## Choice of biaxial strain in the (11-20) plane for a target mean nearest-neighbour distance of KNbO3 (R3m)

The mean nearest-neighbour distance of KNbO3 (R3m) should reach 2.0499 Å, within 0.0020 Å. The biaxial strain in the (11-20) plane needed for this is found by r2SCAN calculations in the unnamed plane-wave code. Runs can be made at -4.5, -3, -1.5 and 0 % and at no other settings.

The run at 0 % comes first and gives 2.0654 Å.

Because stretching a crystal usually moves its atoms apart, a value that is too high points to the next setting, −1.5 %. It gives 2.0638 Å.

Continuing in the same direction, a run at −4.5 % gives 2.0305 Å.

A linear estimate from the last two runs gives about −2.8 %. The closest setting available is −3 %, which yields 2.0509 Å.

This lies within the tolerance, and the search is complete.